This section determines the strain along [100] under uniaxial stress at which the volume per atom of HfO2 (P4_2/mnm) equals 12.52 Å³ to within 0.01 Å³, using WC calculations in GPAW. Runs can be performed at -3, -2, -1 and 0 % and at no other settings.

The first run, at 0 %, gives 12.54 Å³. The current value is too high. It is known that stretching a crystal usually gives it more volume. The search therefore moves to -2 %, which yields 12.48 Å³.

From a linear estimate based on the last two runs, the target lies at about -0.7 %. The next run is therefore made at -1 %, the nearest available setting, and gives 12.51 Å³. The target, 12.52 Å³, is thus reached within the tolerance after three runs.